# Searching crystals that contain oxygen for a target minimum direct gap

Here the question is which of 12 crystals that contain oxygen gives a minimum direct gap of 5.756 eV. A deviation of 0.100 eV is allowed. The minimum direct gap is calculated candidate by candidate, using AM05 in ABINIT. These calculations used fixed structures. They had been relaxed earlier with PBE. The table lists the mean atomic mass of each candidate. These values are already known.

```
candidate	mean atomic mass (u)
SiO2 (P4_2/mnm)	20.03
HfGeO3 (cubic perovskite)	59.82
YAlO3 (R-3c)	32.78
SiO2 (P6_222)	20.03
NbPO5 (P4/nmm)	29.12
BaCaTi2O6 (P4/mmm)	36.91
GeO2 (P4_12_12)	34.88
Hf3SnO8 (Cmmm)	65.18
ZrO2 (I4_1/amd)	41.07
SiO2 (rutile)	20.03
Li6MoSiO8 (Pm)	18.35
AlHO2 (Pmn2_1)	15.00
```

Earlier results for crystals that contain oxygen show a trend. Those with a higher mean atomic mass mostly have a smaller minimum direct gap. This guides the choice.

Start with HfGeO3. The calculation gives 1.854 eV. This lies below the target. A lower mean atomic mass should help. AlHO2 is taken next, with a mean atomic mass of 15.00 u. The result is 5.672 eV. This crystal meets the target of 5.756 eV. The search is complete.